To find the share of Ag replaced by Cu at which ScAg (CsCl type) attains a longitudinal speed of sound of 5.36 km/s, within 0.03 km/s, we performed a series of PBEsol calculations with VASP. Since runs are possible only at 25, 50, 75 and 100 %, the answer is restricted to these values.

At 50 %, the initial run gives 4.87 km/s.
This value is too low, and since a single run does not show in which direction to proceed, a second calculation was performed at 25 %, giving 4.68 km/s.
Since the change went the wrong way, the following run was placed on the opposite side, at 100 %. It gives 5.35 km/s.
The result is thus within the tolerance, and the search concluded after three runs in total.